Target: a bulk modulus of 145.0 GPa ± 5.0 GPa, sought among 13 crystals that contain oxygen. Each candidate is a separate SevenNet-l3i5 calculation in SevenNet 0.13.0. Values of volume per atom from earlier calculations are listed for every candidate below.

```
candidate   structure  volume per atom (Å³)
LaYHf2O7         Imma                 13.81
ZnCd3O4         P-43m                 15.83
ZnCuO2       I4_1/amd                  9.83
Y2CdSiO6          R-3                 12.17
Al3GaAg4O8       R-3m                 11.68
Zn2GeSnO6          R3                 10.85
K2Na2I2O       I4/mmm                 32.39
YGaCu2O4         Imm2                 13.46
NbBiO4           Cmmm                 14.59
ZnCdSnO4         Pmma                 13.45
LuGa3O6            R3                 10.91
BaTiSnPbO6       Ama2                 15.66
Ba3TiSn2O9      P-3m1                 14.14
```

Earlier work on crystals that contain oxygen suggests that their volumes per atom and bulk moduli mostly move in opposite directions, a larger volume per atom going with a lower bulk modulus. That guided the selection here.

LuGa3O6 is calculated first and gives 169.7 GPa. The value is above the target, so LaYHf2O7 is chosen for its larger volume per atom of 13.81 Å³. Its result is 166.5 GPa. As the result exceeds the target, the next candidate has a larger volume per atom. ZnCd3O4 (15.83 Å³) yields 107.1 GPa. Taking the last two results as points on a straight line places the target at a volume per atom near 14.54 Å³. With 14.59 Å³, NbBiO4 is the nearest remaining candidate. It gives 141.4 GPa. The search ends with this crystal, whose result is within the tolerance.